Using VASP with PBEsol, we looked for the biaxial strain in the (0001) plane at which NiS (NiAs type) attains a density of 5.76 g/cm³, accepting results within 0.01 g/cm³. Runs are available at -2.4, -1.2, 0, +1.2 and +2.4 % and at no other settings.

Beginning at 0 %, we find 5.91 g/cm³.

The value so far is too high. Since stretching a crystal usually lowers its density, the next run moved to +1.2 %, which gave 5.84 g/cm³.

The linear estimate based on the last two runs is about +2.6 %. Running at +2.4 %, the nearest setting on offer, gives 5.76 g/cm³.

The result falls within the tolerance, so this setting is the one we keep.

For reference, every run discussed so far is collected below in the order it was made.

| strain (%) | density (g/cm³) |
|---|---|
| 0 | 5.91 |
| 1.2 | 5.84 |
| 2.4 | 5.76 |